Candidates are drawn from 8 crystals with the rutile structure, and for each in turn the density of states near the Fermi level is calculated with LAK in VASP 6.6.1. The aim is a value of 0.209 states/eV per atom, within 0.009 states/eV per atom. The mean atomic mass of each candidate is already known and is listed below.

```
candidate  mean atomic mass (u)
SbO2                      51.25
RuS2                      55.06
IrO2                      74.74
IrSe2                    116.72
WO2                       71.95
MoO2                      42.65
RuSe2                     86.34
TaO2                      70.98
```

For crystals with the rutile structure, earlier calculations indicate that the density of states near the Fermi level is mostly higher where the mean atomic mass is higher. The selection of candidates follows this trend.

For WO2, the first candidate, the density of states near the Fermi level comes out at 0.323 states/eV per atom. The value lies above the target, so TaO2, whose mean atomic mass of 70.98 u is lower, is calculated next, giving 0.350 states/eV per atom. The result for TaO2 moved away from the target, against the rule of thumb, so the mean atomic mass evidently does not decide the matter alone. With the result above the target, RuS2 follows, having a mean atomic mass of 55.06 u, which is lower. Its result is 0.383 states/eV per atom. Contrary to the rule of thumb, RuS2 lies further from the target, which shows that the mean atomic mass is not all that counts. With the result above the target, MoO2 follows, having a mean atomic mass of 42.65 u, which is lower. Its result is 0.203 states/eV per atom. That result is within the tolerance, and this crystal is therefore the one sought.